We need the strain along [0001] under uniaxial stress that brings the mean nearest-neighbour distance of Ta3FeS6 (P6_322) to 2.3176 Å, within 0.0005 Å. Runs are made with PBEsol in the unnamed code. The calculations cover -1.5, -1, -0.5 and 0 %. No other settings are available.

We begin at −1.5 % and get 2.3140 Å.

The value so far is too low. Since stretching a crystal usually moves its atoms apart, the next setting is −1 %. It gives 2.3166 Å.

The step was too small. Going further, to −0.5 %, gives 2.3193 Å.

No setting meets the tolerance. The target 2.3176 Å lies between the results for −1 % and −0.5 %, two neighbouring settings. Neither is close enough. The nearest is −1 %, with 2.3166 Å. A straight line between the two results reaches the target at about −0.81 %.

For reference, each run is listed below in sequence.

```
strain (%)  mean nearest-neighbour distance (Å)
−1.5                                     2.3140
−1                                       2.3166
−0.5                                     2.3193
```